Selection among point defects in crystals that contain indium by substitution energy

Among 13 point defects in crystals that contain indium, a crystal is sought whose substitution energy is 2.2 eV ± 0.2 eV. Candidates are calculated one by one with SevenNet-l3i5 in SevenNet. The distance to the site's neighbours of each candidate is known from earlier calculations and is listed below.

```
candidate    crystal structure                                                               defect  mean distance to neighbours (Å)
In3CuAs2Te2              P-4m2                                           Mn-doped, cell of 32 atoms                           2.7154
InN                   wurtzite  C-doped, −1.5% biaxial strain in the (0001) plane, cell of 36 atoms                           2.1318
In2Au3Pd6Bi             I4/mmm                                           Mg-doped, cell of 24 atoms                           2.9794
InAlN2                     R3m                                           Se-doped, cell of 28 atoms                           2.4652
GaInP2                    C2/m                                           Se-doped, cell of 36 atoms                           2.8619
In3As2N                   P3m1                                            S-doped, cell of 24 atoms                           2.7641
ScAlInN3                  P3m1                                           Hg-doped, cell of 36 atoms                           2.2462
Ga3InO6                     Cm                                            F-doped, cell of 30 atoms                           2.1553
AlGa2In3As6              P-4m2                                           Si-doped, cell of 24 atoms                           2.5310
ScAlIn2O6                   R3                                           Sn-doped, cell of 40 atoms                           2.1227
Sc5InN6                  P-3m1                                            C-doped, cell of 36 atoms                           2.2874
GaIn3Te4                 I-42m                                           Al-doped, cell of 32 atoms                           2.6752
AlInO2                P6_3/mmc                                           Pb-doped, cell of 32 atoms                           2.3958
```

Earlier results for point defects in crystals that contain indium show that those with a larger distance to the site's neighbours mostly have a lower substitution energy. This guides the choice of the next candidate.

Calculation begins with F-doped Ga3InO6, which gives −0.2 eV. Since the value lies below the target, Sn-doped ScAlIn2O6 is chosen for its smaller distance to the site's neighbours of 2.1227 Å. It yields 5.4 eV. Since the value lies above the target, C-doped InN is chosen for its larger distance to the site's neighbours of 2.1318 Å. It yields 2.3 eV. With 2.3 eV, C-doped InN meets the target of 2.2 eV after three runs.